Matching a wanted band gap within sheets that contain tellurium

Search over 12 sheets that contain tellurium for a band gap of 0.6 eV, within 0.1 eV. One r2SCAN+D4 calculation per candidate, run in the unnamed plane-wave code. Each candidate's mean nearest-neighbour distance is already known from earlier calculations, as listed below.

```
candidate                      form  mean nearest-neighbour distance (Å)
In4TeSeS2              single layer                                2.584
Al6TeSe3S2             single layer                                2.412
GaInTe2        parallel, Te over Te                                2.685
AlIn5TeSe3S2           single layer                                2.534
Sb2Te3                     2 layers                                3.030
Al5InTeSe3S2           single layer                                2.421
Ga4TeSeS2              single layer                                2.392
In6TeSe3S2             single layer                                2.615
Bi5SbTe9               single layer                                3.072
Bi2Te3                 single layer                                3.097
In2TeSe                    3 layers                                2.743
Al4In2TeSe3S2          single layer                                2.426
```

Among sheets that contain tellurium, a larger mean nearest-neighbour distance has mostly gone with a smaller band gap in earlier results. The search uses this to pick candidates.

1. First candidate: In2TeSe, band gap 0.9 eV.
2. Above target. Next is Sb2Te3, with a larger mean nearest-neighbour distance of 3.030 Å: 0.6 eV.

This crystal meets the target within the tolerance. The search stops here.